The target is a minimum direct gap of 4.86 eV, within 0.20 eV, among 14 crystals that contain germanium. The minimum direct gap is obtained for one candidate at a time from HSE06@PBE calculations in GPAW. All values refer to crystal structures that had been relaxed with rev-vdW-DF2 in an earlier step. Prior to the search, the mean atomic mass of each candidate is known. These values are given below.

\begin{tabular}{lr}
\hline
candidate & mean atomic mass (u) \\
\hline
Ge3SO6 (P2\_1/m) & 35 \\
GeSnS2 (Cmc2\_1) & 64 \\
GePbO2 (Pnma) & 78 \\
Ge3Pb5O8 (Cm) & 86 \\
Ge2SbAsS5 (P3m1) & 56 \\
BaGeF4 (P4/nmm) & 48 \\
GeSiO3 (R-3) & 30 \\
Zn2GeSe3 (P3m1) & 73 \\
Ge8Te4Se3S (Pm) & 85 \\
Ge2PBr (Pmn2\_1) & 64 \\
GeSnTeSe (R3m) & 99 \\
Ge2Sb2S5 (P-3m1) & 61 \\
CaGeCl4 (P4/nmm) & 42 \\
Ge2BiSbTe5 (P3m1) & 124 \\
\hline
\end{tabular}

In earlier results for crystals that contain germanium, the mean atomic mass and the minimum direct gap mostly move in opposite directions: a higher mean atomic mass goes with a smaller minimum direct gap. This is used to select candidates.

1. The first crystal calculated is GeSnTeSe, with the result 0.49 eV.
2. This is too low, so a crystal with a lower mean atomic mass is taken next: Ge3SO6, whose mean atomic mass is 35 u. It gives 4.43 eV.
3. With the value too low, GeSiO3 is chosen next for its lower mean atomic mass of 30 u. Its result is 4.84 eV.

Having reached the target after three runs, the search ends with this crystal.